Target: a volume per atom of 37.635 Å³ for Ba2ZnBi2 (Ibam), within 0.200 Å³. Setting: biaxial strain in the (010) plane. Method: PBE in GPAW. Runs can be done only at -3, -1.5, 0, +1.5 and +3 %, and at no other settings.

At 0 %, the first result is 38.627 Å³. The current value is too high. It is known that stretching a crystal usually gives it more volume, so -3 % is the sensible next setting. It gives 36.906 Å³. Drawing a straight line through the last two results puts the target near -1.7 %. We run the nearest available setting, -1.5 %, and get 37.742 Å³. That is within tolerance of the target, so the search stops here after three runs.